**Finding a wanted effective electron mass among single layers**

Target: an effective electron mass of 0.161 mₑ, within 0.030 mₑ. Candidates: 13 single layers. Each is calculated with r2SCAN in VASP, one at a time. All structures had first been relaxed using PBEsol. The following table gives the band gap of every candidate. The values come from earlier calculations.

```
candidate    band gap (eV)
SbAs3Te3Se3           0.74
ZnSn3O4               2.95
Bi4Sb2S9              0.95
Pb3ICl5               3.35
GaInSeS               2.30
Bi4Sb2Te3S6           0.92
HfSn3Se6S2            0.59
Zr2SeS3               1.03
Bi3SbTe3Se3           1.16
Bi4Sb2Te9             1.04
Zr3HfSe6S2            0.73
Sn2TeSe               0.67
Ba3ICl5               5.53
```

Earlier results for single layers show that those with a larger band gap mostly have a larger effective electron mass. This guides the choice.

A first calculation on SbAs3Te3Se3 gives 0.108 mₑ. Too low. Next is Bi4Sb2S9, whose band gap is larger at 0.95 eV. The result is 0.166 mₑ. This is the crystal sought. The search ends after two runs.